The task was to set the biaxial strain in the (001) plane so that SiGeO4 (P2_1) had a density of 3.081 g/cm³, within 0.008 g/cm³. Calculations with PET-MAD-S 1.6 in UPET 0.3.1 answered it. Runs were possible only at 0, +1, +2 and +3 %.

A first run at 0 % came out at 3.142 g/cm³. Stretching a crystal usually lowers its density. The value so far was too high, so this fixed the side to search. We ran +2 % and obtained 3.026 g/cm³. From the last two runs, a straight line gave about +1.1 %. We took +1 %, the closest available. It gave 3.084 g/cm³. This lay within the tolerance of the target, so we stopped.

The table shows each run in turn, from the first to the last.

\begin{tabular}{lr}
\hline
strain (\%) & density (g/cm³) \\
\hline
0 & 3.142 \\
2 & 3.026 \\
1 & 3.084 \\
\hline
\end{tabular}